The strain along [11-20] under uniaxial stress at which Cs2GeSnI6 (R3m) reaches a desired uniaxial stress

At which strain along [11-20] under uniaxial stress does the uniaxial stress of Cs2GeSnI6 (R3m) reach 0.41 GPa, within 0.04 GPa? Calculations with PBEsol in VASP answer this. Only the settings -2, -1, +1 and +2 % are available for calculation.

Starting at +1 %, we get 0.20 GPa.

The current value is too low. It is known that more stretching needs more tensile stress, so the search shifts to +2 % and finds 0.39 GPa. That meets the target of 0.41 GPa within the tolerance, so no further runs are needed.